## Volume per atom across crystals of space group P-6m2: progress toward a match

The question for this part of the work was which of 11 crystals of space group P-6m2 reaches a volume per atom of 18.224 Å³, within 0.500 Å³. We answered it with vdW-DF-C09 calculations in SIESTA 5.4.2, one candidate after another. The table below gives the mean atomic mass of each candidate, which was known before the search began.

```
candidate  mean atomic mass (u)
MgGa2SiO6                  28.8
AlInTe2                    99.3
Al2SeS                     41.2
B2SbN                      39.3
In3Au8Bi                  177.4
AlGaIn2O6                  42.2
NbCoSe4                    78.0
B2PN                       16.7
TaNbW2S8                   74.8
WMoTe2Se2                 115.5
TiMoN2                     43.0
```

Among crystals of space group P-6m2, a higher mean atomic mass has generally gone together with a larger volume per atom in earlier results, so the search was steered accordingly.

For AlGaIn2O6, the first candidate, the volume per atom turned out to be 11.511 Å³. With the value below the target, we moved to NbCoSe4, whose mean atomic mass of 78.0 u is higher, and found 19.490 Å³. Following a straight line through the previous two results, we looked for a mean atomic mass near 72.3 u. The best match left was TaNbW2S8, with 74.8 u, and it gave 17.991 Å³. That matches the target of 18.224 Å³, and the search was complete.